# Which biaxial strain in the (001) plane gives Nb (bcc) the c-axis product of resistivity and mean free path we want?

At which biaxial strain in the (001) plane does the c-axis product of resistivity and mean free path of Nb (bcc) reach 3.848 ×10⁻¹⁶ Ω m², within 0.004 ×10⁻¹⁶ Ω m²? I answer this with PBEsol calculations in GPAW. For this exercise, runs are possible at -1.5, -0.75, +0.75 and +1.5 % only.

My first run, at +0.75 %, gives 3.796 ×10⁻¹⁶ Ω m².

The result falls short of the target, and a single run gives no direction. I therefore try -0.75 %, which yields 3.851 ×10⁻¹⁶ Ω m².

That is close enough to 3.848 ×10⁻¹⁶ Ω m², and the search ends.

By interpolation between runs, the setting for exactly 3.848 ×10⁻¹⁶ Ω m² is about -0.668 %.